Goal for SnO2 (rutile): find the pressure that gives a volume per atom of 11.91 Å³, to within 0.02 Å³. Runs are done in the unnamed plane-wave code at the LDA level. Calculations are limited to -2, -1, 0, 0.9, 2.1, 4.5, 9, 15, 22.5 and 30 GPa.

The first setting tried is 15 GPa, which gives 11.14 Å³. Pressure lowers the volume per atom. With the value too low, that points to 4.5 GPa as the next setting. Result: 11.61 Å³. Drawing a straight line through the two latest results points to roughly -2.20 GPa. At -2 GPa, the nearest setting, the value is 11.98 Å³. A straight line through the last two runs reaches the target at about -0.77 GPa. The nearest available setting is -1 GPa, which gives 11.92 Å³. This meets the target of 11.91 Å³. Search ends.